Using r2SCAN in GPAW 26.7.0, we look for the pressure at which Mg2Si (antifluorite) reaches a density of 2.034 g/cm³, allowing 0.005 g/cm³ either way. Runs can only be done at the following settings: 0, 1, 2 and 3 GPa.

At 0 GPa, the first calculation gives 2.001 g/cm³. So far the result is too low. The physics helps here: pressure raises the density. Following that, we go to 2 GPa, which gives 2.066 g/cm³. The last two runs, joined by a straight line, point to about 1.0 GPa. So we take 1 GPa, the closest available setting, which gives 2.034 g/cm³. This falls inside the tolerance, so the search is finished.

Every run from the steps above, in order:

```json
[
  {"pressure (GPa)": 0, "density (g/cm³)": 2.001},
  {"pressure (GPa)": 2, "density (g/cm³)": 2.066},
  {"pressure (GPa)": 1, "density (g/cm³)": 2.034}
]
```